Our task is to find the biaxial strain in the (010) plane at which Nb2WMoSe8 (Pmm2) has a strain normal to the plane of 0.153 %, within 0.030 %. Calculations with r2SCAN+D3(BJ), run in VASP, will answer it. We can carry out runs at -1, -0.5, +0.5 and +1 % and at no other settings.

The first run, at +1 %, gives -0.308 %. So far the value is too low. Physics gives a clear hint here: a crystal that is stretched in a plane usually gets thinner across it. Following that hint, we move to -0.5 % and obtain 0.162 %.

This result lies within the tolerance, which completes the search. Between the runs, interpolation gives about -0.471 % as the setting for exactly 0.153 %.